## SnO2 (rutile): bulk modulus against share of Sn replaced by Si

At which share of Sn replaced by Si does the bulk modulus of SnO2 (rutile) reach 282 GPa, within 5 GPa? Calculations with PET-OMAD-S in UPET 0.3.1 answer this. Calculations can be done for 0, 25, 50, 75 and 100 % and for no other setting.

We start at 50 %. The result is 212 GPa. This is too low. One run does not show which way to go. A second run at 25 % gives 199 GPa. The last change made things worse. We switch to the other side and try 75 %. There the value is 252 GPa. The value moved toward the target but did not reach it. A run further on, at 100 %, gives 281 GPa. The run at 100 % gives 281 GPa, which meets the target of 282 GPa. The search took four runs.